At which biaxial strain in the (0001) plane does the density of Y2Ni2SiTe (R3m) reach 6.631 g/cm³, within 0.008 g/cm³? This is answered by calculations with LDA in VASP. Calculations are available only at the following settings: -3, -2, -1 and 0 %.

Starting at -3 %, the result is 6.777 g/cm³.

So far the result is too high. It is known that stretching a crystal usually lowers its density. The search therefore continues with -2 %, and the calculation returns 6.739 g/cm³.

Assuming a straight-line dependence through the last two runs, the target would be met at about +0.8 %. At 0 %, the nearest available setting, the result is 6.627 g/cm³.

With this the target of 6.631 g/cm³ is met within the tolerance, and the search is complete.